Suppose we need the minimum direct gap of Si5Ge9 (R3m) to be 0.43 eV, to within 0.03 eV. At which biaxial strain in the (0001) plane does that happen? Calculations with PBEsol in VASP can tell us. For this question, the allowed settings are -1.6, -0.8, 0, +0.8 and +1.6 %. A run at any other setting is not possible.

At 0 %, the first run comes out at 0.55 eV. That is too high. With only one run, we do not yet know which way to go, so a second run is made at +0.8 %. It gives 0.42 eV. Since this lies within the tolerance, no further runs are needed. To hit 0.43 eV exactly, interpolation between the runs points to a setting of about +0.738 %.